This experiment determines, with PBEsol in the unnamed plane-wave code, the thickness of a film with (111) faces at which Fe3Pt (Cu3Au type) has a work function within 0.007 eV of 4.915 eV. No setting other than 4.2, 6.4, 8.5 and 10.6 Å can be used in the runs.

Run 1, at 6.4 Å, gives 5.027 eV.

The result lies above the target. A single run cannot indicate the direction of change, so a second is made at 4.2 Å, returning 4.915 eV. The result agrees with the target of 4.915 eV to within the tolerance, so the search is complete after two runs.